This search goes through 9 crystals that contain aluminium to find one with an effective electron mass of 0.301 mₑ, within 0.040 mₑ. The effective electron mass is calculated with r2SCAN in VASP 6.6.1, one candidate at a time.

Here is the minimum direct gap of every candidate, taken from earlier calculations:

```
candidate     structure  minimum direct gap (eV)
AlAs        zinc blende                      2.6
ScAlO3           I4/mcm                      3.2
AlGa4As5            I-4                      1.3
Al7Sb3P4            R3m                      0.8
AlH3               R-3c                      3.2
NbAlSi2O8         I-4m2                      4.0
Al4GaSb4As           Cm                      1.2
Lu2ScAlO6          I4/m                      4.2
Al2Ga3InN6           R3                      2.5
```

For crystals that contain aluminium, earlier results show a common pattern: when the minimum direct gap is larger, the effective electron mass is mostly larger as well. Let's use that to pick candidates.

1. First on the list is AlGa4As5, which gives an effective electron mass of 0.070 mₑ.
2. This is too low, so a crystal with a larger minimum direct gap is taken next: Al2Ga3InN6, with 2.5 eV. It gives 0.212 mₑ.
3. That falls short, so the next candidate is AlAs, with a larger minimum direct gap of 2.6 eV. Its result is 0.313 mₑ.

This crystal matches the target, which ends the search after three runs.